For Cs2AuPtO6 (Fm-3m), the pressure is sought at which the density of states near the Fermi level comes to 0.94 states/eV per atom (within 0.01 states/eV per atom). The runs use PBE in VASP. The accessible settings are limited to 0, 5, 10, 15 and 20 GPa.

A first run at 0 GPa yields 1.24 states/eV per atom. Since the first run sat at one end of the range and came out too high, only the settings on the opposite side are left. 5 GPa is next and gives 1.11 states/eV per atom. A straight line through the last two runs reaches the target at about 11.5 GPa. The nearest available setting is 10 GPa, which gives 1.03 states/eV per atom. The last two runs give a linear estimate of about 15.6 GPa. At 15 GPa, the nearest available setting, the result is 0.97 states/eV per atom. Right direction, too short a step. Going further, to 20 GPa, gives 0.94 states/eV per atom. The target 0.94 states/eV per atom is met within the tolerance, and the search ends.